## Finding the biaxial strain in the (001) plane that gives CsCdCl3 (cubic perovskite) a chosen band gap

For CsCdCl3 (cubic perovskite), the band gap should reach 1.679 eV, give or take 0.008 eV. The setting varied is the biaxial strain in the (001) plane, and each run uses PW91 in FLEUR. The crystal structures were relaxed with PBEsol before these calculations. Runs are available only at the following settings: 0, +1, +2 and +3 %.

At 0 %, the starting point, the result is 1.798 eV. A first run at the edge of the range gave too high a value. There is nothing further out to try, so the search moves inward to +2 %, which yields 1.703 eV. The direction was right, but the step was too small. At +3 %, further along, the result is 1.663 eV. Between +2 % and +3 % there is no available setting, and neither of them comes within the tolerance of the target. The target, 1.679 eV, still lies between their two results. The closer of the pair is +3 %, at 1.663 eV, and a straight-line estimate places the target at about +2.6 %.